The question is which strain along [110] under uniaxial stress brings the transverse strain of Hf3TiO8 (I-42m) to 0.646 % within 0.100 %. I calculate this with PBE in VASP 6.6.1. I could only run the calculations at -2.4, -1.2, +1.2 and +2.4 %.

The first run, at +1.2 %, gives -0.597 %. The last result was too low. Since a crystal that is stretched in one direction usually shrinks across it, the target lies toward -1.2 %, and that run gave 0.609 %. This is within the tolerance, so I stopped after two runs.